The pressure that gives CuPd (CsCl type) a chosen electron mean free path at 300 K

At which pressure does the electron mean free path at 300 K of CuPd (CsCl type) come to 35.78 nm, within 0.10 nm? Calculations with r2SCAN in the unnamed code answer this. Runs are possible at 0, 5, 10 and 20 GPa only.

The search begins at 10 GPa, which yields 36.58 nm. The value is too high, and a single run gives no direction, so the next run uses 5 GPa. It yields 35.83 nm. This result is close enough to 35.78 nm, and the search ends after two runs.